Target: a volume per atom of 14.757 Å³ ± 0.060 Å³ for ZrHf3N2 (Amm2). Parameter varied: pressure. Method: r2SCAN, VASP. No setting other than 0, 5, 10, 15 and 20 GPa can be used in the runs.

First setting: 0 GPa. Result: 15.476 Å³. The current result is too high. It is known that pressure lowers the volume per atom, so the search moves to 10 GPa, where the value is 14.794 Å³. The value is within the tolerance, which ends the search after two runs.